### Locating a prescribed ionisation energy within a set of films with (100) faces

We seek a crystal with an ionisation energy of 5.28 eV, within 0.10 eV, among 14 films with (100) faces. Each candidate is calculated in turn with PBE, using Quantum ESPRESSO. Previous calculations have determined the band gap of all candidates. The table gives these results.

| candidate | crystal structure | film | band gap (eV) |
|---|---|---|---|
| La4Se3N2(100) | Pnnm | 7.2 Å | 1.4 |
| AlFeF5(100) | Immm | 7.2 Å | 0.2 |
| Ga2In3As2P3(100) | Imm2 | 4.1 Å | 1.2 |
| Cd3TeSeS(100) | Imm2 | 8.9 Å | 1.1 |
| LiAg3Cl4(100) | C2/m | 12.8 Å | 1.8 |
| ZrO2(100) | P4_2/mnm | 7.4 Å | 3.5 |
| Cu3I2Br(100) | Imm2 | 6.3 Å | 1.1 |
| YScO3(100) | Pnma | 11.5 Å | 3.4 |
| Ga2SbAsP2(100) | Imm2 | 3.9 Å | 0.2 |
| AlGaO3(100) | – | 12 Å, Al at the surface | 3.0 |
| GaInAsP(100) | Pmn2_1 | 4.1 Å | 1.7 |
| Li2CN2(100) | I4/mmm | 3.7 Å | 3.5 |
| TiO2(100) | P4_2/mnm | 7.0 Å | 2.1 |
| ZnCu2PbS4(100) | I-4 | 5.5 Å | 0.7 |

For films with (100) faces, those with a larger band gap have mostly shown a higher ionisation energy in earlier results. The choice of the next candidate follows this pattern.

The calculation begins with Ga2In3As2P3(100) and yields 5.13 eV. The result is below the target. Moving to a larger band gap leads to GaInAsP(100), whose band gap is 1.7 eV. The calculation gives 5.34 eV. It meets the target of 5.28 eV within the tolerance. The search ends after two runs.